Which of 14 crystals that contain tantalum has a formation energy of −2.13 eV/atom, within 0.10 eV/atom? The formation energy is calculated for one candidate at a time, with PBE in the unnamed plane-wave code. The volume per atom of each candidate, known from earlier calculations, is listed in the following table.

| candidate | structure | volume per atom (Å³) |
|---|---|---|
| ZrHfTa2O8 | Pmmm | 12.5 |
| TiTaN2 | Imm2 | 10.4 |
| Ta2Nb4C3 | C2/m | 14.1 |
| TiTaV2C4 | P2/m | 9.9 |
| TiTaRu2Si4 | P2/m | 14.5 |
| Sc2TaNbAgAu | Cm | 19.3 |
| TaCo8NiMo2 | Pmm2 | 11.8 |
| TaV2MoCN3 | P3m1 | 9.7 |
| Ti2Ta2Si3Ge | Pmm2 | 15.6 |
| NaLiTaNbO6 | R3 | 11.7 |
| Ta3W2C5 | Immm | 10.9 |
| TaVSe5 | I4mm | 37.7 |
| ScTa3Re2 | Imm2 | 18.2 |
| TaFeO4 | I-4m2 | 12.6 |

Among crystals that contain tantalum, a larger volume per atom has mostly been found together with a higher formation energy in earlier results, and the selection was guided accordingly. The calculation for the first candidate, NaLiTaNbO6, yields −2.59 eV/atom. A crystal with a larger volume per atom is required, as the last value is too low. Ti2Ta2Si3Ge, whose volume per atom is 15.6 Å³, yields −0.37 eV/atom. A straight line through the last two results puts the target at a volume per atom of about 12.5 Å³. Of the remaining candidates, ZrHfTa2O8 comes closest (12.5 Å³), and it gives −2.93 eV/atom. The straight line through the two latest results indicates a volume per atom of about 13.5 Å³. Among those left, Ta2Nb4C3, at 14.1 Å³, is nearest. It yields −0.59 eV/atom. The last value lies above the target. Moving to a smaller volume per atom, TaFeO4 (12.6 Å³) is calculated, and −2.17 eV/atom is obtained. The target −2.13 eV/atom is thereby met, so this crystal was taken as the one looked for.